Calculations with PBEsol in GPAW serve to find the pressure at which the density of Sb (R-3m) equals 7.045 g/cm³ within 0.040 g/cm³. No settings other than 0, 1.5, 3 and 6 GPa were accessible to the calculations.

A first calculation at 6 GPa gives 7.600 g/cm³. The value so far is too high. Since pressure raises the density, the next setting is 3 GPa, which gives 7.253 g/cm³.

Drawn through the last two runs, a straight line meets the target at about 1.2 GPa. The next run is at 1.5 GPa, the nearest setting, and gives 7.064 g/cm³. With this value inside the tolerance, no further runs are needed.